Sought is the pressure at which Sc2PCl (Fmmm) has a lattice parameter c of 11.288 Å (within 0.050 Å). Calculations with PBEsol in GPAW are used for this. Runs can be performed at the following settings only: 0, 3, 6 and 9 GPa.

The search is started at 0 GPa, where 12.062 Å results.

It is known that pressure usually shortens the lattice parameters. With the current value too high, the search was therefore moved to 6 GPa, which gave 11.302 Å. With 11.302 Å at 6 GPa, the target is reached. The search took two runs.